The effective hole mass of 12 crystals of four elements is calculated one by one with mBJ in VASP until one comes within 0.05 mₑ of 8.35 mₑ. All structures used here had first been relaxed with PBEsol. Earlier calculations provide the band gap for every candidate, as listed in the table.

\begin{tabular}{lrr}
\hline
candidate & structure & band gap (eV) \\
\hline
Zn2HgSe2S & I-4m2 & 1.650 \\
MgScGaO4 & R3m & 5.343 \\
Mg2Zn3CdO6 & P3m1 & 1.637 \\
MgZn3Hg2Te6 & Cm & 1.308 \\
K2ZnS2O6 & R-3m & 6.951 \\
Ca2ScTaO6 & P4/mmm & 3.289 \\
SrZrAl2O6 & I-42m & 3.881 \\
Mg8TeSe4S3 & R-3m & 2.284 \\
MgZn3SeS3 & R3m & 3.165 \\
Mg3ZnCd4Te8 & I-4m2 & 2.312 \\
SrZrAl2O6 & P4/mmm & 2.543 \\
Al2GaB3N6 & Cm & 4.429 \\
\hline
\end{tabular}

Among crystals of four elements, a larger band gap has mostly gone with a larger effective hole mass in earlier results, and the search uses this as a guide.

The first candidate is Mg2Zn3CdO6, and its effective hole mass comes out as 1.36 mₑ.

With the value too low, a candidate with a larger band gap follows. K2ZnS2O6, whose band gap is 6.951 eV, gives 8.36 mₑ.

This crystal is the one that was looked for, and the search ends after two runs.